# Tuning the volume per atom of ThPd3 (P6_3/mmc) through the share of Th replaced by Hf

To find the share of Th replaced by Hf at which ThPd3 (P6_3/mmc) attains a volume per atom of 16.490 Å³, within 0.100 Å³, we performed a series of r2SCAN calculations with the unnamed code. Since runs are possible only at 0, 25, 50, 75 and 100 %, the answer is restricted to these values.

The search started from 0 %, which gives a value of 18.511 Å³. With the first run at the edge of the range giving too high a value, the search could continue in one direction only, and the run at 50 % then gave 17.150 Å³. From a linear estimate through the previous two runs, the target should lie at about 74 %. The closest setting that can be used is 75 %, and it gives 16.455 Å³. This value lies within the tolerance, so the search was complete after three runs.

For completeness, every run discussed in this section is collected in the following table, arranged in the order in which it was carried out.

| share replaced (%) | volume per atom (Å³) |
|---|---|
| 0 | 18.511 |
| 50 | 17.150 |
| 75 | 16.455 |